One at a time, 10 crystals that contain vanadium are calculated with r2SCAN+rVV10 in VASP 6.6.1 until one reaches a minimum direct gap of 2.2 eV, within 0.1 eV. The crystal structures were relaxed beforehand with PBE+D3(BJ). The candidates and their known mean atomic masses:

| candidate | structure | mean atomic mass (u) |
|---|---|---|
| V2O5 | P-1 | 25.98 |
| TaVO5 | P2_1/m | 44.56 |
| VAsO5 | Pmn2_1 | 29.41 |
| YVBr2N2 | R3m | 54.61 |
| LaVAs2Cl2 | Pm | 68.43 |
| LuVAs2Cl2 | Pm | 74.44 |
| V2O5 | P2_1/m | 25.98 |
| TaVSe5 | Pm | 89.54 |
| TaVMo2O11 | R3m | 39.99 |
| ScVAs2Cl2 | Pm | 52.77 |

In earlier results for crystals that contain vanadium, those with a higher mean atomic mass mostly have a smaller minimum direct gap. The choice of candidate follows this trend. Candidate one is LuVAs2Cl2, at 0.7 eV. The value falls short of the target, which points to a lower mean atomic mass. V2O5 (P-1), with 25.98 u, gives 2.2 eV. That matches the target of 2.2 eV, so this is the crystal sought. The search ends after two runs.